For Sr3Hf2O7 (I4/mmm), the strain along [110] under uniaxial stress is sought at which a transverse strain of 0.38 % is obtained, with a tolerance of 0.08 %. All runs were carried out with CHGNet 0.3.0 in the chgnet package. The set of settings for which runs are possible is limited to -2.4, -1.2, +1.2 and +2.4 %.

The first calculation, at -2.4 %, gives 0.85 %.

The last value was found to be too high. This points to the side of +1.2 %, because a crystal that is stretched in one direction usually shrinks across it, and a value of -0.40 % was obtained with that setting.

Assuming a linear dependence between the last two points, the target would be reached at about -1.0 %. At -1.2 %, the nearest setting available, 0.42 % is obtained.

This is within the tolerance of the target, 0.38 %, and the search was ended after three runs.

All runs described above are listed in the following table in the order in which they were performed.

```json
[
  {"strain (%)": -2.4, "transverse strain (%)": 0.85},
  {"strain (%)": 1.2, "transverse strain (%)": -0.40},
  {"strain (%)": -1.2, "transverse strain (%)": 0.42}
]
```